# Screening crystals of space group Cm for a target effective hole mass

Here we look for a crystal among 9 crystals of space group Cm with an effective hole mass of 0.5 mₑ, within 0.1 mₑ, calculating the effective hole mass with r2SCAN in GPAW candidate by candidate.

The table below lists the minimum direct gap of each candidate, taken from earlier calculations.

```
candidate      minimum direct gap (eV)
Si5Ge3Sn2                        0.560
ZrSi2Ge4SnO16                    2.824
In5AsP4                          0.812
Zn6Se5S                          1.925
AlGa2BAs4                        0.936
Cd2TeSe                          0.943
ZrSi2GeO8                        4.857
MgZn7O8                          1.540
Al3Ga4As7                        1.625
```

The choice here is guided by earlier results for crystals of space group Cm, where a larger minimum direct gap has mostly come with a larger effective hole mass.

First up is ZrSi2GeO8, with a result of 2.6 mₑ.

To bring the value down, a crystal with a smaller minimum direct gap is needed. MgZn7O8, with a minimum direct gap of 1.540 eV, gives 0.7 mₑ.

Drawing a straight line through the two latest results, the target should lie near a minimum direct gap of 1.191 eV. The closest remaining candidate is Cd2TeSe (0.943 eV), which yields 0.3 mₑ.

After three runs, the search ends without a match. The results so far and the rule that guided the search point to a minimum direct gap between 0.943 eV and 1.540 eV, but none of the untried candidates falls in that range. The closest result was that of MgZn7O8, at 0.7 mₑ.